For AlAsO3 (R3m), we want the pressure that gives a lattice parameter c of 6.936 Å within 0.010 Å. Calculations with PBE in GPAW 26.7.0 settle this. Runs are possible only at the following settings: 0, 1.5, 3, 4.5 and 6 GPa.

We start at 0 GPa and obtain 7.034 Å. The value so far is too high. Since pressure usually shortens the lattice parameters, the next run uses 1.5 GPa, which gives 6.980 Å.

A straight line through the two latest results hits the target at about 2.7 GPa. The closest setting is 3 GPa, with a result of 6.930 Å. This meets the target of 6.936 Å within the tolerance, so no further runs are needed. In total the search took three runs.